## Finding the strain along [100] under uniaxial stress that gives Cs2Sn2Br3Cl3 (P-4m2) the wanted mean nearest-neighbour distance

For Cs2Sn2Br3Cl3 (P-4m2), I'm looking for the strain along [100] under uniaxial stress that gives a mean nearest-neighbour distance of 3.1038 Å ± 0.0007 Å, using PBE in GPAW 26.7.0. The runs are limited to the following settings: 0, +1.2, +2.4 and +3.6 %.

The first calculation, at 0 %, gives 3.0984 Å. Stretching a crystal usually moves its atoms apart. Given that the value is too low, +1.2 % is the sensible next setting, and it gives 3.1038 Å. That is within the tolerance, so the search stops here.